Runs with PBEsol in Quantum ESPRESSO were made to find the share of K replaced by Cs at which KCl (rock salt) had a Poisson's ratio of 0.300, within 0.002. The workflow allowed runs at 0, 25, 75 and 100 % and at no other settings.

At 100 %, the first run gave 0.305.

A value that was too high came from the first run, which had used the setting at the end of the range. The search therefore continued with 25 % on the only side left, and this run gave 0.288.

A straight line through the last two runs reached the target at about 78 %. The nearest setting available was 75 %, which gave 0.301.

This was within the tolerance of the target, and the search ended after three runs.